This section asks one question. What strain along [001] under uniaxial stress gives ZnSiO3 (Ibam) a band gap of 3.41 eV, within 0.01 eV? Runs with PBE in VASP settle it. Only the settings -1.2, 0, +1.2 and +2.4 % are available for runs.

The first run, at +1.2 %, gives 3.36 eV. The result falls short of the target. We need a second point to find the direction. At +2.4 % we get 3.32 eV.

A straight line through the last two runs reaches the target at about -0.3 %. The nearest available setting is 0 %. It gives 3.41 eV. This meets the target of 3.41 eV within the tolerance. The search ends after three runs.

The table below lists all runs in the order they were made.

| strain (%) | band gap (eV) |
|---|---|
| 1.2 | 3.36 |
| 2.4 | 3.32 |
| 0 | 3.41 |